## A search over strain along [0001] under uniaxial stress for a chosen uniaxial stress of Mn3Al3Ir2 (P-6m2)

The aim was to find the strain along [0001] under uniaxial stress at which the uniaxial stress of Mn3Al3Ir2 (P-6m2) reached -2.91 GPa, within 0.50 GPa. This was done with PBE calculations in VASP. Runs could be performed only at -2, -1, +1 and +2 %.

At +2 %, the first run gave 4.21 GPa. Because more stretching needs more tensile stress, and the value obtained so far was too high, the appropriate next setting was +1 %. It gave 2.08 GPa.

Drawing a straight line through the last two results placed the target near -1.3 %. The closest setting available was -1 %, and it gave -2.68 GPa. This was within the tolerance, and the search ended there.